### Which pressure gives H4C9N2O (C2/m) the wanted lattice parameter a

At which pressure does the lattice parameter a of H4C9N2O (C2/m) reach 9.832 Å, within 0.030 Å? We answer this with r2SCAN+D4 calculations in the unnamed code. The available runs cover 0, 2, 4 and 6 GPa and no other settings.

The search begins at 4 GPa, which gives 9.906 Å. The value so far is too high. Since pressure usually shortens the lattice parameters, the next run moves to 6 GPa. It gives 9.771 Å. Neither 4 GPa nor 6 GPa meets the tolerance, although the target of 9.832 Å lies between their results and the two settings are neighbours. The closest result is 9.771 Å, from 6 GPa. Drawing a straight line between both results gives about 5.1 GPa for the target.